We want the pressure that brings the volume per atom of AlCoAg2 (P4/mmm) to 13.81 Å³. A deviation of up to 0.03 Å³ is accepted. The runs use PET-OMAD-S, in UPET. Bear in mind that the runs are limited to 0, 2, 4 and 6 GPa.

The first run is at 0 GPa. It gives 14.16 Å³. So far the value is too high. Since pressure lowers the volume per atom, the search moves to 2 GPa. The result is 13.97 Å³.

From the last two runs, a linear estimate gives roughly 3.7 GPa. The closest setting we can use is 4 GPa. There the value is 13.80 Å³. The target is met, so the search finishes.